Calculations with r2SCAN in the unnamed code search 12 crystals of space group P2/m for a net spin moment per atom of 1.642 μB, within 0.060 μB. One candidate is calculated at a time.

The mean nearest-neighbour distance of every candidate is known from earlier calculations. It is listed in the following table.

```
candidate,mean nearest-neighbour distance (Å)
In4Co7Au,2.5843
Hf2TiCrN4,2.1642
SrEuO2,2.5386
NaCr2S4,2.4529
Ti3VO8,1.9301
Mn3Co2Ni7,2.4973
NbMo3O8,1.9989
HfTiMo2O8,2.0011
Ti3TaO8,1.9496
TiCrMo2N4,2.0920
MnRhP4,2.2629
Fe3Co2Ni7,2.4668
```

The search was guided by earlier results for crystals of space group P2/m. In these, the net spin moment per atom is mostly larger where the mean nearest-neighbour distance is larger.

The first calculation, for Ti3TaO8, gives 0.079 μB. The value is too low. The search moves to a larger mean nearest-neighbour distance. SrEuO2, with 2.5386 Å, gives 1.748 μB. A straight line through the two latest results points to a mean nearest-neighbour distance near 2.5012 Å. Mn3Co2Ni7 has a mean nearest-neighbour distance of 2.4973 Å, the closest among those left. The result is 1.619 μB. This crystal is therefore the one sought.